## Biaxial strain in the (001) plane required for a target minimum direct gap in AlGaWO6 (P-42_1m)

For AlGaWO6 (P-42_1m), the biaxial strain in the (001) plane is sought at which the minimum direct gap equals 1.29 eV to within 0.01 eV. The runs are done with PBE in VASP. The available settings are limited to -1, -0.5, 0, +0.5 and +1 %.

The search starts at 0 %, which gives 1.32 eV. With the result too high and only one run so far, a second is made at -1 %: 1.26 eV. A straight line through the last two runs reaches the target at about -0.50 %. The nearest available setting, -0.5 %, gives 1.29 eV. This meets the target of 1.29 eV within the tolerance, and the search stops after three runs.